Among 8 crystals with the spinel structure that contain sulfur, which one has a Young's modulus of 58.76 GPa, within 1.00 GPa? To answer this, we calculate the Young's modulus with MACE-MPA-0 in MACE 0.3.16, one candidate after another. For each candidate, the volume per atom has already been calculated. We collect these values here.

```
candidate  volume per atom (Å³)
CaLu2S4                    25.8
Lu2ZnS4                    22.7
FeCo2S4                    14.3
V2HgS4                     20.2
Lu2CdS4                    24.7
La2CdS4                    29.3
Fe2HgS4                    17.7
Lu2HgS4                    25.0
```

Earlier results suggest a rule that holds for crystals with the spinel structure that contain sulfur. Where the volume per atom is larger, the Young's modulus is mostly lower. We follow this rule in choosing candidates.

The starting candidate is Lu2HgS4. The value obtained is 55.38 GPa.

Too low. We move to a smaller volume per atom and select Lu2CdS4, with 24.7 Å³. There the value is 58.86 GPa.

This crystal meets the requirement, and the search ends.